A value of the share of Cu replaced by Ag is looked for at which the volume per atom of ScHfCu2 (P4/mmm) lies within 0.1 Å³ of 16.5 Å³. The calculations are done in VASP with PBEsol. Calculations can be run only at the following settings: 0, 25, 75 and 100 %.

To begin with, a calculation is made at 100 %. It gives 19.1 Å³. A value that is too high was found at the first setting, which lies at the edge of the available range. All remaining candidates are on one side of it. 75 % is therefore chosen, and the result is 18.5 Å³.

The target has not yet been reached, although the last step went the right way. A run further on, at 25 %, gives 17.2 Å³. The last step went in the right direction but not far enough. The next run is therefore made further on, at 0 %, and gives 16.5 Å³. At 0 %, 16.5 Å³ is obtained, which is close enough to 16.5 Å³. In total, four runs were needed.